**Looking through crystals that contain magnesium for the right effective electron mass**

The question was which of 14 crystals that contain magnesium has an effective electron mass of 0.41 mₑ, within 0.02 mₑ. I calculated the effective electron mass one candidate at a time with PBE+D3(BJ) in GPAW.

Earlier calculations already give the minimum direct gap of every candidate, listed below.

| candidate | structure | minimum direct gap (eV) |
|---|---|---|
| MgCdPI | P3m1 | 0.458 |
| MgCdI4 | C2/m | 2.491 |
| MgPbO2 | Amm2 | 1.213 |
| Mg2AsI | R3m | 0.837 |
| MgF2 | rutile | 7.029 |
| MgSn3O4 | I4mm | 1.868 |
| Mg2PI | R3m | 1.166 |
| MgGeO2 | P4mm | 2.062 |
| MgB2Br8 | P-3m1 | 2.140 |
| MgHgBr4 | P-4m2 | 2.059 |
| MgCdCl4 | C2/m | 4.109 |
| MgSnO2 | Cm | 2.411 |
| MgSnO2 | P4mm | 1.925 |
| MgO | wurtzite | 3.523 |

Among crystals that contain magnesium, a larger minimum direct gap has mostly gone with a larger effective electron mass in earlier results. That steered which candidate I picked next.

First up was MgGeO2, with a result of 0.78 mₑ. Too high, so I picked MgCdPI, whose minimum direct gap of 0.458 eV is smaller. Its result was 0.08 mₑ. Drawing a straight line through the last two points suggests a minimum direct gap of roughly 1.214 eV. The closest remaining candidate is MgPbO2, at 1.213 eV, which gave 0.42 mₑ. That matches the target of 0.41 mₑ, so the search among the crystals ended here after three runs.